For Sb2Te3 (R-3m), the shear strain between [11-20] and [1-100] is varied until the mean nearest-neighbour distance comes to 3.0478 Å, within 0.0010 Å. The calculations use rev-vdW-DF2 in VASP 6.6.1. Only the settings 0, +1.2, +2.4 and +3.6 % are available for runs.

At 0 %, the result is 3.0606 Å. The value from the first run, taken at a range limit, exceeds the target. The search continues on the one open side with +2.4 %, which gives 3.0481 Å. This matches the target within tolerance. Two runs in total.